The question is at which biaxial strain in the (001) plane the mean nearest-neighbour distance of ScAl2GaN4 (P-42m) reaches 1.929 Å, within 0.001 Å. Calculations with PET-MAD-S 1.6 in UPET answer it. Only the settings -1.6, -0.8, 0, +0.8 and +1.6 % are available for runs.

The search starts at -0.8 %. The result is 1.934 Å. Status: the value is too high. Known relation: stretching a crystal usually moves its atoms apart. Next setting: -1.6 %. Result: 1.929 Å. This value is within the tolerance around the target of 1.929 Å. The search is complete after two runs.